Goal: the pressure where AlGa6Sb7 (Imm2)'s minimum direct gap comes to 1.1 eV, within 0.1 eV. Calculations are done with r2SCAN in VASP. The choice of setting is limited to 0, 1.5, 3 and 6 GPa.

At 0 GPa, the first run gives 0.6 eV. Run one used an end setting and came out too low. That leaves settings on one side only. Next is 1.5 GPa, which gives 0.8 eV. The last two runs give a straight line. It reaches the target at about 3.7 GPa. We run at 3 GPa, the nearest setting, and get 0.9 eV. A straight line through the last two runs reaches the target at about 6.0 GPa. The nearest available setting is 6 GPa. It gives 1.1 eV. The result is close enough to 1.1 eV. The search ends after four runs.